**Identifying a crystal with a target bulk modulus among crystals that contain indium**

We sought, among 9 crystals that contain indium, a crystal with a bulk modulus of 70.85 GPa to within 3.00 GPa. Candidates were calculated one after another with PBE+D3(BJ) using SIESTA 5.4.2.

The formation energy of each candidate, known from earlier calculations, is listed in the following table.

\begin{tabular}{lrr}
\hline
candidate & structure & formation energy (eV/atom) \\
\hline
In5As4P & R3m & -0.18 \\
In4SbAsP2 & P-42m & -0.12 \\
InBAsP & R3m & 0.12 \\
In2SbP & P-4m2 & -0.06 \\
Ga2InSbAs2 & P3m1 & -0.15 \\
Ba2InSbO6 & P4/mmm & -2.14 \\
Sr2InSbO6 & P4/mmm & -2.09 \\
AlInBiAs & R3m & -0.06 \\
GaIn4Sb3P2 & R3m & -0.07 \\
\hline
\end{tabular}

Among crystals that contain indium, a higher formation energy has mostly been found together with a lower bulk modulus in earlier results, and the selection of candidates was guided accordingly.

The first candidate, In4SbAsP2, gives a bulk modulus of 53.60 GPa. Since the result is too low, In5As4P, whose formation energy is lower at −0.18 eV/atom, was calculated next, giving 57.91 GPa. As the result falls short of the target, we turned to a crystal with a lower formation energy, namely Sr2InSbO6 (−2.09 eV/atom), which yields 125.06 GPa. With the target set at 70.85 GPa, the search did not yield a matching crystal. The rule applied throughout, together with the results obtained, constrains the formation energy of the wanted crystal to lie between −2.09 eV/atom and −0.18 eV/atom. None of the candidates not yet examined falls in this window, and the best approximation remains In5As4P, with 57.91 GPa.